At which biaxial strain in the (10-10) plane does the density of PbSb2O6 (P-31m) reach 6.46 g/cm³, give or take 0.01 g/cm³? Calculations with PET-OMat-S in UPET can answer that. Runs are possible at 0, +0.8, +1.6 and +2.4 %, and at no other settings.

A first calculation at 0 % yields 6.60 g/cm³. With the current value too high, we can use a simple physical fact. Stretching a crystal usually lowers its density. Following this, the search moves to +0.8 % and obtains 6.54 g/cm³.

On a straight line through the last two points, the target sits at about +1.87 %. The closest setting available is +1.6 %, with a result of 6.47 g/cm³. This meets the target of 6.46 g/cm³ within the tolerance, so no further runs are needed. In all, the search took three runs.